Which of 10 crystals of space group I-4m2 has an effective hole mass of 0.841 mₑ, within 0.090 mₑ? The effective hole mass is calculated for one candidate at a time with r2SCAN+rVV10 in VASP 6.6.1. All structures are those obtained by prior relaxation with PBEsol. Earlier calculations provide the minimum direct gap for every candidate, as shown below.

| candidate | minimum direct gap (eV) |
|---|---|
| Ga5SbAs2P2 | 0.86 |
| SiGe9 | 0.58 |
| ScNbO4 | 2.78 |
| ZrHfGe2O8 | 4.98 |
| RbInH4 | 3.85 |
| ZrSO | 1.12 |
| HfTiO4 | 2.92 |
| Al2Ga2InP5 | 1.61 |
| HfGeO4 | 3.90 |
| NbGaO4 | 2.50 |

Among crystals of space group I-4m2, a larger minimum direct gap has mostly gone with a larger effective hole mass in earlier results. The choice of candidates follows this rule.

Starting with HfGeO4, the result is 3.810 mₑ. Too high, so the search turns to a smaller minimum direct gap, choosing Ga5SbAs2P2 (0.86 eV), which gives 0.150 mₑ. From the last two results, a linear estimate gives a minimum direct gap of about 1.43 eV. The closest candidate left is Al2Ga2InP5 (1.61 eV), which gives 0.298 mₑ. The last two results, joined by a straight line, point to a minimum direct gap near 4.36 eV. Among those left, RbInH4 at 3.85 eV is closest, and it gives 0.853 mₑ. This crystal meets the criterion, and the search concludes after four runs.